Search of crystals that contain palladium for a specified value of bulk modulus

The aim is to identify which of 8 crystals that contain palladium has a bulk modulus of 109.5 GPa, within 2.0 GPa. The bulk modulus is calculated for one candidate at a time, using PBEsol in VASP.

Values of the formation energy from earlier calculations are available for each candidate and are shown in the table below.

```
candidate	formation energy (eV/atom)
SrCaPd4P4 (Cmmm)	-0.902
MgAgPdSn (F-43m)	-0.422
Hf2ZnPd (Heusler)	-0.353
Cu3Pd3Sn2 (P-6m2)	-0.294
CaPd2 (cubic Laves)	-0.680
V3Pd2 (I4/mmm)	-0.219
LuPdSb (half-Heusler)	-1.077
Pd3PtAs8 (R-3)	-0.408
```

In earlier results for crystals that contain palladium, those with a higher formation energy have mostly shown a higher bulk modulus. The search makes use of this relation when selecting candidates.

The first candidate is Cu3Pd3Sn2, whose bulk modulus comes out as 151.7 GPa.

Since the result exceeds the target, the next candidate should have a lower formation energy. CaPd2, at -0.680 eV/atom, is selected and yields 109.3 GPa.

This crystal is therefore the one sought, and the search ends after two runs.